At which pressure does the longitudinal speed of sound of BeSO4 (I-4) equal 7.0 km/s, within 0.1 km/s? PBEsol calculations in Quantum ESPRESSO are used to answer this. Runs are available at 0, 4, 8, 12 and 16 GPa and at no intermediate or further settings.

The first calculation is done at 4 GPa and gives 6.0 km/s. Because the value is too low and one point does not give the direction, the next run is at 8 GPa. The result is 6.5 km/s. A linear estimate based on the last two runs gives 12.0 GPa. This is rounded to the nearest available setting, 12 GPa, which gives 7.0 km/s. The result is within the tolerance, which ends the search. In total, three runs were needed.